**Setting the volume per atom of W4Se5S3 (P3m1) by variation of biaxial strain in the (0001) plane**

Using PBE+D3(BJ) in GPAW, runs on W4Se5S3 (P3m1) are made at several values of biaxial strain in the (0001) plane until the volume per atom comes to 19.363 Å³, within 0.060 Å³. Calculations could be carried out only at the following settings: -2, -1, 0, +1 and +2 %.

A first calculation was made at -1 %. It gave 18.557 Å³.

Since the value so far is too low and stretching a crystal usually gives it more volume, the search continued with +1 %. This run gave 19.175 Å³.

The last two results, joined by a straight line, indicate roughly +1.6 %. At +2 %, the closest setting, the result was 19.487 Å³.

No available setting gives a result within the tolerance. The two settings on either side of the target of 19.363 Å³ are +1 % and +2 %, and the closer of them is +2 %, which gave 19.487 Å³. Linear interpolation between their results indicates a setting of about +1.6 %.